Finding a crystal with a specified mean nearest-neighbour distance among crystals that contain niobium

The search is for a crystal among 14 crystals that contain niobium whose mean nearest-neighbour distance is 2.031 Å within 0.020 Å. Calculations with PBE+D3(BJ) in VASP 6.6.1 are done for one candidate at a time.

Values of mean atomic mass are known in advance for all candidates and are shown below.

| candidate | structure | mean atomic mass (u) |
|---|---|---|
| NaNbSe2O7 | Cmcm | 35 |
| NbW3Se6S2 | Pm | 99 |
| NbSbBr | P3m1 | 98 |
| ZrHfNbS6 | P3m1 | 62 |
| TaNbCl8 | C2 | 56 |
| ScNbS4 | P2/m | 44 |
| TaNb2Se6 | C2/m | 93 |
| NbSbCl8 | P2 | 50 |
| Nb2CS2 | P-3m1 | 52 |
| Nb3MoS8 | R3m | 53 |
| NbO2 | R3m | 42 |
| NbBiC2 | P6_3mc | 81 |
| NbInP2Br2 | Pm | 72 |
| NbSeO | P6_3mc | 63 |

Since earlier results for crystals that contain niobium show that a larger mean nearest-neighbour distance is mostly found together with a higher mean atomic mass, the candidates were chosen accordingly.

The search begins with ZrHfNbS6. Its mean nearest-neighbour distance comes out as 2.520 Å.

As the result is above the target, NaNbSe2O7 was chosen next for its lower mean atomic mass (35 u). This gives 1.831 Å.

Too low a value is obtained, so the search moves to a higher mean atomic mass. Nb2CS2, at 52 u, gives 2.326 Å.

Taking the last two results as a straight line, the target corresponds to a mean atomic mass of roughly 42 u. NbO2 (42 u) is the nearest remaining candidate, and 2.075 Å is obtained for it.

No crystal meeting the criterion was identified in four runs. The required mean atomic mass is estimated to lie between 35 u and 42 u, judging from the results obtained and the rule followed in the search. None of the candidates not yet computed has a value in that range. The best result was recorded for NbO2: 2.075 Å.